The task is to find, among 14 crystals that contain magnesium, a crystal with a Young's modulus of 37.03 GPa, give or take 4.00 GPa. Calculations with SevenNet-0, carried out in SevenNet 0.13.0, are made for one candidate after another. The mean nearest-neighbour distance of every candidate is already known from earlier calculations, as the following table shows.

```
candidate	mean nearest-neighbour distance (Å)
MgZn2CdSe4 (Cm)	2.5275
Mg2V2O7 (C2/m)	1.8084
MgCoTe4 (P2_1/c)	2.6473
Mg2Zn3O5 (Imm2)	1.9958
Mg2ZnCd3Se6 (P2/m)	2.6432
Mg3Te2Se (Imm2)	2.6694
Mg2SeS (P-4m2)	2.5105
Mg5SnO6 (C2/m)	2.1289
MgHg3Se2S2 (Amm2)	2.5821
MgZnHg2Te4 (Pmm2)	2.7663
Mg2Ni3B (R-3m)	2.3397
Mg2CdCu3P4 (P-42m)	2.4235
Mg3ZnO4 (P2/m)	2.1247
Li2MgAg (Pmmm)	2.8012
```

For crystals that contain magnesium, earlier results suggest that the mean nearest-neighbour distance and the Young's modulus tend to move in opposite directions: a larger mean nearest-neighbour distance mostly comes with a lower Young's modulus. This guides the choice of candidates.

We start with Mg2ZnCd3Se6, for which the calculation gives 45.55 GPa. Because the last value is too high, the next candidate should have a larger mean nearest-neighbour distance. Mg3Te2Se, at 2.6694 Å, is chosen and yields 35.10 GPa. With that, the search is over, since this crystal matches the target within the tolerance after two runs.